### Target density of states near the Fermi level in crystals of space group R-3m that contain selenium: candidate search

8 crystals of space group R-3m that contain selenium are candidates. Goal: density of states near the Fermi level 0.45 states/eV per atom within 0.02 states/eV per atom. The density of states near the Fermi level of each is computed in turn with r2SCAN+rVV10 in VASP.

The table below lists the mean nearest-neighbour distance of every candidate, taken from earlier calculations.

| candidate | mean nearest-neighbour distance (Å) |
|---|---|
| HgAsSe2 | 2.79 |
| GeBi2Te2Se2 | 2.90 |
| Sc2GeTe2Se2 | 2.67 |
| ZrHfSe4 | 2.66 |
| Mo2PSe2 | 2.49 |
| Cd2TeSe | 2.90 |
| Bi3Se4 | 2.91 |
| NbSe2 | 2.60 |

The choice relies on earlier results for crystals of space group R-3m that contain selenium: where the mean nearest-neighbour distance is larger, the density of states near the Fermi level is mostly lower.

Starting with GeBi2Te2Se2, the calculation gives 0.40 states/eV per atom. Below target. HgAsSe2, whose mean nearest-neighbour distance is smaller at 2.79 Å, gives 0.44 states/eV per atom. This meets the target. Result: HgAsSe2, 0.44 states/eV per atom, after two runs.